**Locating a target density for Ta3NbS10 (P4mm) by scanning the pressure**

This work finds, by PET-OMat-S calculations with UPET, the pressure for which the density of Ta3NbS10 (P4mm) equals 3.34 g/cm³ to within 0.02 g/cm³. We considered exclusively the values 0, 1, 2 and 4 GPa.

The first run, at 0 GPa, gives 3.27 g/cm³. At this stage the result is too low. It is known that pressure raises the density. The search therefore moves to 2 GPa, which yields 3.42 g/cm³. A straight line through the last two runs reaches the target near 0.9 GPa. The nearest available setting, 1 GPa, gives 3.34 g/cm³. This value is within the tolerance, and the search stops here after three runs.